### On the biaxial strain in the (0001) plane required for a given volume per atom of TiFe3O6 (R3)

This section seeks the biaxial strain in the (0001) plane that brings the volume per atom of TiFe3O6 (R3) to 10.730 Å³ within 0.020 Å³, using a series of SevenNet-0 calculations in SevenNet. The set of settings at which calculations were possible is limited to -1, 0, +1 and +2 %.

At −1 %, the initial run yields 10.613 Å³. The value obtained so far is too low. Since stretching a crystal usually gives it more volume, the next run uses +1 %, which gives 10.841 Å³. A straight line through the preceding two runs meets the target at approximately 0.0 %. Since 0 % is the nearest setting available, the calculation is made there, giving 10.729 Å³. This value meets the target of 10.730 Å³ within the tolerance, so no further runs are required.